For ZrTaW2Si8 (C222) we are looking for the strain along [100] under uniaxial stress that gives a mean nearest-neighbour distance of 2.534 Å, with a tolerance of 0.001 Å. The calculations use PBEsol in the unnamed code. The settings we can run are -3, -2, -1 and 0 %, and those are the only ones available to us.

A first run at 0 % gives 2.527 Å. Starting at the edge of the available settings gave a value below what we want. Nothing lies past that edge, so the search can only continue inward, with −1 %. That run gives 2.534 Å. That is within the tolerance of the target, so the search ends here.